Finding the biaxial strain in the (001) plane that gives ZnSiN2 (P2_1/c) a target density

The question is at which biaxial strain in the (001) plane the density of ZnSiN2 (P2_1/c) reaches 4.58 g/cm³, within 0.01 g/cm³. I answered it with PBE calculations in VASP. My runs are limited to -1.5, -1, -0.5 and 0 %, with nothing in between.

My first run was at -1.5 %, which gives 4.62 g/cm³.
The result so far is too high, and stretching a crystal usually lowers its density. That points to -0.5 %, and the run there gave 4.55 g/cm³.
A linear estimate from the last two runs gives roughly -0.93 %, so the next run was at -1 %, the closest I can do, with 4.58 g/cm³.
Since this is within the tolerance, I ended the search here.